Among 14 crystals that contain dysprosium, we search for one with a volume per atom of 19.97 Å³ within 0.70 Å³. Candidates are computed one by one using PBE+U in VASP 6.6.1. The mean atomic mass of each candidate is already known and listed below.

| candidate | structure | mean atomic mass (u) |
|---|---|---|
| EuDy2Ge4 | Cmcm | 109.6 |
| Eu5Dy5Ge6 | Amm2 | 125.5 |
| DyCo3O6 | Cmmm | 43.5 |
| LaDyFe2O6 | Pmc2_1 | 50.9 |
| Gd4Dy6Si17 | Imm2 | 77.1 |
| DyCo3B4O12 | R32 | 28.7 |
| Dy2CrSbO7 | Imma | 55.5 |
| Eu3Dy10Mg7Fe4 | R3m | 103.1 |
| GdDyNi2B8 | I4/mmm | 43.6 |
| DyCoO3 | Pnma | 53.9 |
| Eu4DyCd24 | I-43m | 119.6 |
| DyYFe2O6 | Pmc2_1 | 45.9 |
| DyCo3Ni4O12 | Im-3 | 38.3 |
| Dy2Mn3Sb3O14 | C2/m | 49.0 |

Earlier results for crystals that contain dysprosium indicate that those with a higher mean atomic mass mostly have a larger volume per atom, which is used to guide the search.

For DyCo3O6, the first candidate, the calculated volume per atom is 11.20 Å³. Next is Eu3Dy10Mg7Fe4, whose mean atomic mass of 103.1 u is higher. Its result is 26.63 Å³. Next comes Gd4Dy6Si17, whose mean atomic mass of 77.1 u is closest to the linear estimate of 77.4 u. Its result is 19.98 Å³. Matching the target of 19.97 Å³, this crystal is the one sought, found after three runs.